We ask at which biaxial strain in the (0001) plane the density of HfSeS (P3m1) reaches 7.353 g/cm³, within 0.010 g/cm³, and answer this with LDA calculations in SIESTA. Calculations are available only at the following settings: -1, -0.5, 0, +0.5 and +1 %.

The first run, at 0 %, gives 7.409 g/cm³. The current value is too high, and the physics offers a clear guide here: stretching a crystal usually lowers its density. Following this, the search turns to +1 %, where the value is 7.296 g/cm³. From a linear estimate based on the last two runs, the target should lie near +0.50 %. A run at the nearest available setting, +0.5 %, gives 7.351 g/cm³. With the result now inside the tolerance, the search ends. It required three runs in all.